### The band gap of LuNbO4 (P-4m2) as a function of pressure, with a search for a target value

At which pressure does the band gap of LuNbO4 (P-4m2) reach 1.736 eV, within 0.004 eV? I answer this with r2SCAN calculations in VASP 6.6.1. I could only run the calculations at 0, 2.5, 5, 7.5 and 10 GPa.

My first run is at 10 GPa and yields 1.674 eV. The first run uses the setting at one end of the range and gives a value that is too low. Only settings on one side remain, so 7.5 GPa comes next. It gives 1.694 eV. Drawing a straight line through the last two results, I expect the target at about 2.2 GPa. At 2.5 GPa, the nearest setting, I get 1.739 eV. This result is within the tolerance, which ends the search after three runs.